PBEsol calculations in GPAW are run on 8 crystals that contain iodine, one at a time, until one shows an effective hole mass of 0.336 mₑ within 0.030 mₑ.

The minimum direct gap of every candidate is known from earlier calculations and listed below.

| candidate | minimum direct gap (eV) |
|---|---|
| Rb2SeI3Cl3 (R3m) | 1.468 |
| Tl2SnPbIBr5 (Pmmm) | 0.425 |
| Na3I2Br (P4/mmm) | 2.479 |
| Cu4ICl3 (P-43m) | 0.573 |
| Tl2Ge2I3Br3 (Cm) | 0.545 |
| RbPb2I5 (I4/mcm) | 1.865 |
| CsIF2 (R-3m) | 2.688 |
| RbPbI2Br (Pmmm) | 2.031 |

In earlier results on crystals that contain iodine, the effective hole mass was mostly larger for those with a larger minimum direct gap. This trend guides the choice.

1. We begin with Cu4ICl3. Its effective hole mass comes out as 0.590 mₑ.
2. The value is too high. Moving to a smaller minimum direct gap, we take Tl2SnPbIBr5, whose minimum direct gap is 0.425 eV, and obtain 0.056 mₑ.
3. The last two results, joined by a straight line, point to a minimum direct gap of roughly 0.503 eV. Among those left, Tl2Ge2I3Br3 is closest at 0.545 eV, and its result is 0.072 mₑ.

No untried candidate has a minimum direct gap between 0.545 eV and 0.573 eV, which is where the results and the search rule place the wanted crystal. The search therefore stops here. Of all results, the one for Cu4ICl3 came closest, with 0.590 mₑ.